# Which biaxial strain in the (001) plane gives ThSn3 (Cu3Au type) the wanted maximum zone-centre phonon frequency without LO shift

The target was a maximum zone-centre phonon frequency without LO shift of 143 cm⁻¹ for ThSn3 (Cu3Au type), within 1 cm⁻¹, reached by varying the biaxial strain in the (001) plane. The calculations used r2SCAN in the unnamed plane-wave code. Runs were possible only at -3, -2, -1 and 0 %.

The search started at −1 %, which gave 136 cm⁻¹.

The value was below the target. With a single run the direction was unknown, so a second run followed at −3 %, giving 145 cm⁻¹.

Results at −3 % and −1 % lay above and below the target, so −2 % was chosen next, giving 140 cm⁻¹.

The search ended without a match. Neighbouring settings −3 % and −2 % bracketed 143 cm⁻¹, yet both missed the tolerance. −3 % came nearest with 145 cm⁻¹, and a straight line between the two results crossed the target near −2.6 %.